**Finding the pressure that gives Pb (fcc) a target mean nearest-neighbour distance**

At which pressure does the mean nearest-neighbour distance of Pb (fcc) reach 3.428 Å, within 0.004 Å? We answer this with a series of PET-OMAD-S calculations in UPET 0.3.1. Runs were possible at 0, 1, 2 and 3 GPa and at no other settings, which limits the question to these points.

We begin at 0 GPa, which yields 3.490 Å. The value so far was too high. Because pressure usually brings the atoms closer together, the next run used 2 GPa, which gave 3.437 Å. The last step went the right way but not far enough, so the next run is at 3 GPa, further on. It gives 3.415 Å. Although the results for the adjacent settings 2 GPa and 3 GPa enclose the target of 3.428 Å, both lie outside the tolerance, so the search found no suitable setting. The closest is 2 GPa, with 3.437 Å, and a straight-line estimate puts the crossing at about 2.4 GPa.